Which of the crystals that contain barium has the wanted electronic permittivity

We search 13 crystals that contain barium for one whose electronic permittivity equals 3.48 within 0.10. Each candidate in turn gets a calculation with PBE in the unnamed plane-wave code. Earlier calculations provide the following values of the band gap for the candidates.

```
candidate   structure  band gap (eV)
BaCa3Cl4F4       I4mm            5.6
BaClF          P4/nmm            5.4
Ba2ZnMoO6       Fm-3m            2.3
Ba2IBrF2       P2_1/m            4.2
Ba3MgNb2O9      P-3m1            2.8
BaSrTi2O6       Fm-3m            1.8
BaSrO2           R-3m            2.7
Ba3Nb2ZnO9      P-3m1            2.9
Ba2CaTeO6        I4/m            3.1
BaZrAg2Te4       Cmm2            1.3
BaI2             Pnma            3.5
BaTe        rock salt            1.7
BaCaCl2F2        Imma            5.6
```

To choose among the candidates, the search uses what earlier results show for crystals that contain barium, namely that a larger band gap mostly comes with a lower electronic permittivity.

The search starts with BaI2, whose electronic permittivity comes out as 4.21. A larger band gap should bring the value down, so we try Ba2IBrF2 (4.2 eV) and find 3.42. This value meets the target of 3.48, so the search has found its crystal.